Target: a film height of 7.345 Å for Sb2Te3 (single layer), within 0.020 Å. Setting: biaxial strain in its plane. Method: PBEsol in GPAW. Calculations are available only at -3, -1.5, 0, +1.5 and +3 %.

A first run at +3 % yields 7.114 Å. The search began at an end of the available settings. That result falls short of the target. The next candidate is +1.5 %, on the only side left. It yields 7.224 Å. A linear estimate from the last two runs gives about -0.1 %. We run at 0 %, the closest setting, and obtain 7.334 Å. The tolerance is met, and the search ends here.